Finding the biaxial strain in the (11-20) plane at which CoPdSO (R3m) reaches the wanted strain normal to the plane

The task is to find the biaxial strain in the (11-20) plane giving CoPdSO (R3m) a strain normal to the plane of 2.1 %, to within 0.2 %. Runs are done with PBEsol in VASP. The available settings are limited to -2, -1, +1 and +2 %.

The first run, at +1 %, gives -1.0 %. It is known that a crystal that is stretched in a plane usually gets thinner across it. With the value too low, the next setting is -1 %, and it gives 1.1 %. A straight line through the last two results meets the target at about -2.0 %, so we run at the nearest available setting, -2 %, and get 2.2 %. The result meets the target of 2.1 % within tolerance, and the search is complete.